Which of these 11 crystals of space group P-6m2 has a density of 3.68 g/cm³, within 0.10 g/cm³? We find out by calculating one candidate after another with rVV10 in VASP.

Known beforehand, the mean atomic mass of the candidates:

| candidate | mean atomic mass (u) |
|---|---|
| K2ZnCdSb2 | 83.3 |
| GaBSb2 | 81.0 |
| BN | 12.4 |
| YPbI2N | 112.8 |
| BeHgS2 | 68.4 |
| CoBN2 | 24.4 |
| TaMoTe4 | 131.2 |
| Ti4AlSnC2 | 45.1 |
| GaBP2 | 35.6 |
| GaBAs2 | 57.6 |
| YPbPI2 | 116.2 |

The choice is guided by earlier results for crystals of space group P-6m2, in which a higher mean atomic mass mostly meant a higher density.

1. The first crystal calculated is BeHgS2. Result: 5.60 g/cm³.
2. Since that is too high, we pick a crystal with a lower mean atomic mass, namely CoBN2 at 24.4 u. It gives 3.61 g/cm³.

That fits, so the search stops with this crystal after two runs.